The goal is a crystal with a minimum direct gap of 2.2 eV. A deviation of up to 0.1 eV is accepted. There are 11 crystals of space group Cmcm to choose from. We calculate them one by one with PBEsol in CP2K. The table below gives the volume per atom of every candidate. These values come from earlier calculations.

<table>
<tr><th>candidate</th><th>volume per atom (Å³)</th></tr>
<tr><td>TaBiO4</td><td>14.0</td></tr>
<tr><td>TlPbI3</td><td>40.5</td></tr>
<tr><td>SrCaTi2O6</td><td>11.6</td></tr>
<tr><td>BaZnSO</td><td>19.5</td></tr>
<tr><td>BaMgSO</td><td>20.6</td></tr>
<tr><td>NaIO2F2</td><td>16.0</td></tr>
<tr><td>K2TeOF4</td><td>18.3</td></tr>
<tr><td>SrHfO3</td><td>13.5</td></tr>
<tr><td>BaCaSO</td><td>23.4</td></tr>
<tr><td>SrO2</td><td>17.5</td></tr>
<tr><td>BaCdSO</td><td>21.8</td></tr>
</table>

Earlier work on crystals of space group Cmcm shows a trend. A larger volume per atom mostly comes with a smaller minimum direct gap. The next candidate is chosen with this in mind.

First comes TaBiO4. Its result is 2.8 eV.

Since the result is too high, K2TeOF4 comes next. Its volume per atom of 18.3 Å³ is larger. The calculation gives 4.6 eV.

The result for K2TeOF4 moved away from the target. This goes against the rule of thumb. So the volume per atom is not all that counts. The search goes on. Since the result is too high, TlPbI3 comes next. Its volume per atom of 40.5 Å³ is larger. The calculation gives 1.9 eV.

This lies below the target. We therefore try BaCaSO, whose volume per atom is smaller, at 23.4 Å³. Its result is 2.1 eV.

The crystal matches the target within the tolerance. The search ends.